Problem: find the pressure for which the lattice parameter a of Cu3AsSe3S (R3m) equals 7.62 Å within a tolerance of 0.01 Å. Calculations use PBEsol in the unnamed code. Consider only 0, 1, 2 and 4 GPa, since runs at any other setting are not possible here.

We begin at 0 GPa and obtain 7.72 Å. With the value too high, the next setting is chosen on the side indicated by the fact that pressure usually shortens the lattice parameters. This is 1 GPa, and the result is 7.69 Å. The line through the two most recent results meets the target at roughly 3.3 GPa. Rounded to an available setting, this is 4 GPa, giving 7.62 Å. This meets the target of 7.62 Å within the tolerance. The search ends after three runs.